The target is a density of 12.789 g/cm³, with a tolerance of 0.400 g/cm³, among 12 crystals of space group Fd-3m. Each candidate is calculated separately with PBE in VASP.

Here is the mean atomic mass for all candidates, which was known beforehand.

```
candidate  mean atomic mass (u)
Ti2C                      35.91
Ca2Ag2O                   62.38
KLi                       23.02
Sb2Se3                    96.09
CrRe                     119.10
RbIn                     100.14
La                       138.91
BeS                       20.54
Ba4Er                    143.32
TeF                       73.30
WTe                      155.72
Si2Ge3                    54.81
```

For crystals of space group Fd-3m, earlier results link a higher mean atomic mass to a higher density in most cases. This is used to pick the next candidate.

I started with BeS and got a density of 2.609 g/cm³. The result is below the target, so I moved to a crystal with a higher mean atomic mass, namely La at 138.91 u. It gives 4.081 g/cm³. The last result lies below the target. Going to a higher mean atomic mass, the choice is WTe with 155.72 u, giving 12.885 g/cm³. That result is within the tolerance of the target, so this is the crystal the search was after.